This section searches 10 point defects in crystals that contain gallium for a substitution energy of 1.568 eV, within 0.100 eV. Calculations are done individually with GPAW, using r2SCAN.

Values of distance to the site's neighbours for each candidate, from earlier calculations, are listed below.

| candidate | crystal structure | defect | mean distance to neighbours (Å) |
|---|---|---|---|
| Al4GaInAs6 | C222 | Sb-doped, cell of 24 atoms | 2.615 |
| GaAlAs2 | P3m1 | Zn-doped, cell of 36 atoms | 2.446 |
| Ga2InBi2Sb | P3m1 | Pb-doped, cell of 24 atoms | 3.001 |
| Al2Ga3As5 | R3m | Fe-doped, cell of 30 atoms | 2.435 |
| Ga3SbAs2 | P3m1 | S-doped, cell of 36 atoms | 2.490 |
| LiGa3 | Cu3Au type | Zr-doped, cell of 32 atoms | 2.903 |
| Ga5Ni | I4/mcm | Pt-doped, cell of 24 atoms | 2.647 |
| Ga3CuAs2Te2 | P-4m2 | Bi-doped, cell of 32 atoms | 2.663 |
| GaAs | zinc blende | Fe-doped, cell of 32 atoms | 2.431 |
| AlGa2As3 | P6_3mc | Cd-doped, cell of 36 atoms | 2.598 |

Among point defects in crystals that contain gallium, a larger distance to the site's neighbours has mostly been found together with a lower substitution energy in earlier results. This trend is used to select candidates.

For S-doped Ga3SbAs2, the first candidate, the calculated substitution energy is -0.461 eV.

Too low. Moving to a smaller distance to the site's neighbours, the next run is Fe-doped GaAs (distance to the site's neighbours 2.431 Å), with a result of 1.610 eV.

This meets the target of 1.568 eV, so the search ends with this crystal after two runs.